Search over pressure for a target mean nearest-neighbour distance of CaO (rock salt)

The task is to find the pressure at which CaO (rock salt) has a mean nearest-neighbour distance of 2.34 Å, within 0.01 Å. The calculations use rigid-ion Morse in LAMMPS 22 Jul 2025. Runs are possible only at 0, 4, 8 and 12 GPa.

The first run is at 12 GPa and gives 2.32 Å.

So far the value is too low. It is known that pressure usually brings the atoms closer together. This points to 8 GPa as the next setting. The result is 2.34 Å.

This matches the target of 2.34 Å within the tolerance. The search stops here.